## Finding a crystal with a chosen density among crystals of space group Ama2

The search looks among 9 crystals of space group Ama2 for one with a density of 15.515 g/cm³, to within 0.300 g/cm³. Candidates are calculated one after the other with PET-MAD-S 1.6 in UPET. Already available for all candidates is the mean atomic mass, listed here:

```
candidate   mean atomic mass (u)
In2PbO4                       72
In2CdS4                       67
Zr2TaAu                      140
TiW3                         150
In2CdSe4                      94
ZnCu2GeSe4                    73
In2CdTe4                     122
HfNbN2                        75
KTaCu2Se4                     83
```

Earlier results for crystals of space group Ama2 show that those with a higher mean atomic mass mostly have a higher density. This guides the choice of the next candidate.

First, In2CdTe4 is calculated. Its density is 5.574 g/cm³. That is too low, so a crystal with a higher mean atomic mass comes next: TiW3, whose mean atomic mass is 150 u. It gives 15.368 g/cm³. This is the crystal the search was looking for, found after two runs.